# Finding the pressure that gives Si (diamond) a set volume per atom

Task: find the pressure at which the volume per atom of Si (diamond) reaches 18.7 Å³ within 0.1 Å³, using r2SCAN+rVV10 calculations in VASP. The search is restricted to the settings 0, 2, 4, 6 and 8 GPa.

The run at 0 GPa comes out at 20.0 Å³. The value is too high. Since pressure lowers the volume per atom, the next setting is 4 GPa, which gives 19.3 Å³. A straight line through the last two runs reaches the target near 7.4 GPa. The nearest available setting, 8 GPa, gives 18.7 Å³. The result is close enough to 18.7 Å³, so the search is complete after three runs.